For MoSi2 (I4/mmm), the question is at which pressure the volume per atom reaches 13.31 Å³, within 0.02 Å³. Calculations with PBE in CP2K 2026.2 answer it one run at a time. The calculations can only be carried out at a fixed set of settings, namely 0, 2.5, 5 and 7.5 GPa.

The first run, at 0 GPa, gives 13.63 Å³.

It is known that pressure lowers the volume per atom. Because the result obtained so far is too high, the next run uses 5 GPa, and it yields 13.31 Å³. With this, the target of 13.31 Å³ is met within the tolerance, and no further runs are needed.